Among 15 films that contain silicon, one with an ionisation energy of 7.0 eV (tolerance 0.2 eV) is sought. Candidates are calculated one after the other with HSE06@PBE in GPAW. The crystal structures used here had been relaxed beforehand with PBEsol. Earlier calculations provide the band gap for every candidate, as summarised below.

| candidate | crystal structure | film | band gap (eV) |
|---|---|---|---|
| In2Si2O7(110) | C2/m | 15.6 Å | 4.199 |
| Si3H(0001) | – | 10 Å, H-capped, H at the surface | 1.488 |
| SnSiO4(100) | I-4 | 5.3 Å | 4.286 |
| ZrSiC2(10-10) | P6_3mc | 14.3 Å | 0.698 |
| Si2Ge2Br(010) | – | 13 Å, H-capped, Br at the surface | 0.883 |
| MgSiN2(010) | Pna2_1 | 12.9 Å | 4.312 |
| Si2Ge3Sn(100) | I-4m2 | 4.0 Å, H-capped | 2.143 |
| Si6As2N4O3(010) | – | 8 Å, As at the surface | 1.676 |
| Si3GeC2(110) | C222_1 | 9.1 Å | 0.954 |
| Si2CN4(010) | P2_1/m | 5.5 Å | 3.834 |
| Si3Ge(010) | Imm2 | 6.4 Å, H-capped | 1.723 |
| SiGe2(11-20) | P3m1 | 7.9 Å, H-capped | 1.835 |
| Si3GeSn2(100) | Imm2 | 6.2 Å, H-capped | 1.675 |
| Cs2SiF6(110) | Fm-3m | 6.3 Å | 8.520 |
| MgSiP2(110) | I-42d | 16.2 Å | 1.907 |

Earlier results for films that contain silicon show that those with a larger band gap mostly have a higher ionisation energy. This guides the choice of the next candidate.

For Si2Ge3Sn(100), the first crystal calculated, the result is 5.0 eV. The result lies below the target. We therefore move to a larger band gap and calculate SnSiO4(100) (4.286 eV), which yields 9.1 eV. A straight line through the last two results places the target at a band gap of about 3.188 eV. The closest remaining candidate is Si2CN4(010) (3.834 eV), which gives 6.9 eV. This is the crystal that was looked for, so the search ends here.